## Search over share of K replaced by Rb for a set mean nearest-neighbour distance of K3Ta3B2O12 (P-62m)

Target: a mean nearest-neighbour distance of 1.853 Å for K3Ta3B2O12 (P-62m), within 0.001 Å. To get there, the share of K replaced by Rb is changed and each run is calculated in SevenNet 0.13.0 with SevenNet-l3i5+D3(BJ). We can set up runs at 0, 33.3, 66.7 and 100 % and at no other setting.

Run 1, at 100 %, yields 1.861 Å.

With the first run at the end of the range and the result too high, the search can only go one way. 66.7 % comes next and gives 1.857 Å.

Drawing a straight line through the two latest results points to roughly 33 %. At 33.3 %, the nearest setting, the value is 1.853 Å.

That is within the tolerance of the target, so the search stops here.